The goal is a mean nearest-neighbour distance of 2.3249 Å for Ni3Si2Ge (Pmm2), within 0.0020 Å. We vary the biaxial strain in the (001) plane and calculate with PBE in VASP 6.6.1. Calculations are available only at -1, 0, +1 and +2 %.

The first run, at 0 %, gives 2.3470 Å.

This is too high. One run does not show which way to go. A second run at -1 % gives 2.3585 Å.

The last two runs suggest, by a straight line, about +1.9 %. The closest setting we can use is +2 %. It yields 2.3260 Å.

This value is close enough to 2.3249 Å. The search is complete after three runs.